### Band gap of WMoO6 (Pm) as a function of biaxial strain in the (001) plane

The biaxial strain in the (001) plane at which the band gap of WMoO6 (Pm) equals 1.706 eV, to within 0.020 eV, is found by calculations in VASP with rev-vdW-DF2. Admissible settings: 0, +1.2, +2.4 and +3.6 %. No intermediate values can be computed.

At +3.6 %, the first run yields 1.816 eV. The first run, made at the end of the available range, gave too high a value. This leaves the settings on one side only. Of these, +2.4 % is next, and it yields 1.694 eV. This meets the target 1.706 eV within the tolerance. The search ends, having taken two runs. Interpolation between the runs gives about +2.52 % for exactly 1.706 eV.